The task is to find the strain along [100] under uniaxial stress at which ZrHf2NbO8 (Pmm2) has a transverse strain of 0.227 %, within 0.050 %. I use PBE in VASP 6.6.1 for the calculations. Keep in mind that the calculations cover just -1.5, -0.75, +0.75 and +1.5 %. Values in between were not computed.

The first calculation is at +0.75 %. It gives −0.245 %. With the value too low, I look at what we know: a crystal that is stretched in one direction usually shrinks across it. This points me to −0.75 %, and that run gives 0.260 %. That is within the tolerance, which ends the search. If I interpolate between the runs, I expect exactly 0.227 % at about −0.652 %.